## Selection among crystals that contain zirconium by volume per atom

Which of 12 crystals that contain zirconium has a volume per atom of 13.71 Å³, within 0.70 Å³? The volume per atom is calculated with PBE in VASP, one candidate at a time. The following table gives the known mean atomic mass of every candidate.

| candidate | mean atomic mass (u) |
|---|---|
| ZrB (zinc blende) | 51 |
| Zr2SF (P4/mmm) | 58 |
| Zr3S2 (R-3c) | 68 |
| Zr4H (Im-3m) | 73 |
| ZrH4 (P-6m2) | 19 |
| Zr2TiB2 (I4/mmm) | 50 |
| ZrBr3 (P6/mmm) | 83 |
| Zr2BiN2 (P4mm) | 84 |
| CaZr (P4/mmm) | 66 |
| LaZrO3F (P2/m) | 50 |
| MgZr2O3 (C2/m) | 42 |
| ZrO (P-62m) | 54 |

For crystals that contain zirconium, earlier results indicate that a higher mean atomic mass mostly goes with a larger volume per atom. The search uses this relation.

The first candidate is Zr2SF. Its volume per atom comes out as 15.76 Å³. This is too high, so a crystal with a lower mean atomic mass is taken next: ZrO, with 54 u. It gives 13.03 Å³. This crystal is the one sought, and the search ends.